The question is at which biaxial strain in the (0001) plane the mean nearest-neighbour distance of LiInTe2 (R3m) reaches 2.723 Å, within 0.002 Å. Calculations with PBEsol in GPAW 26.7.0 are used to answer it. No settings other than -1, 0, +1 and +2 % could be computed in this series.

Starting at 0 %, the calculation yielded 2.702 Å.
The present result is too low, and because stretching a crystal usually moves its atoms apart, the appropriate side of the range is clear. The next run, at +1 %, returned 2.713 Å.
A straight line through the last two runs reaches the target at about +1.9 %. The nearest available setting, +2 %, gave 2.724 Å.
This result falls within the accepted tolerance around the target of 2.723 Å. No further setting was tested.